The biaxial strain in the (001) plane at which the volume per atom of Ta5Si3 (I4/mcm) reaches 15.403 Å³, within 0.020 Å³, is determined from LDA calculations performed with VASP. Runs could be performed at -1, -0.5, 0, +0.5 and +1 % only.

The search is started at +1 %, where 15.605 Å³ is obtained. The current value was too high. Given that stretching a crystal usually gives it more volume, a run at 0 % was carried out, and 15.415 Å³ was found. The tolerance is therefore satisfied, and the search was completed after two runs.